This page tracks a search for the pressure that brings the volume per atom of Sr2CuI2Cl4 (I4/mmm) to 30.314 Å³ within 0.200 Å³, with each run done in the unnamed code at the rVV10 level. Runs are only possible at the following settings: 0, 1.5, 3 and 4.5 GPa.

At 0 GPa, the first calculation yields 32.245 Å³. Our current value is too high. Physics points the way here: pressure lowers the volume per atom. Following that, we moved to 3 GPa and obtained 29.205 Å³.

A linear estimate based on the last two runs suggests about 1.9 GPa, so the next run is at 1.5 GPa, which comes out at 30.404 Å³. The run at 1.5 GPa gives 30.404 Å³, which meets the target of 30.314 Å³. In total, three runs were needed.